The question here is at which pressure the lattice parameter c of CoNiRuSi6 (I4mm) reaches 16.967 Å, within 0.004 Å. I answered it with SevenNet-0 calculations in SevenNet. Keep in mind that we can run it at 0, 1.5, 3, 4.5 and 6 GPa, and at no other setting.

I started at 0 GPa, which gave 16.890 Å. The first run was at one end of the available settings, and its result came out too low. That leaves only the settings on one side, so the next run used 1.5 GPa, which gives 16.900 Å.

Since the last step helped but didn't go far enough, I continued to 4.5 GPa. The result was 16.933 Å. A linear estimate from the last two runs gives about 7.6 GPa. The next run was therefore at 6 GPa, the nearest available setting, with a result of 16.967 Å. That meets the target within the tolerance, so there was no need to go further. In all, the search used four runs.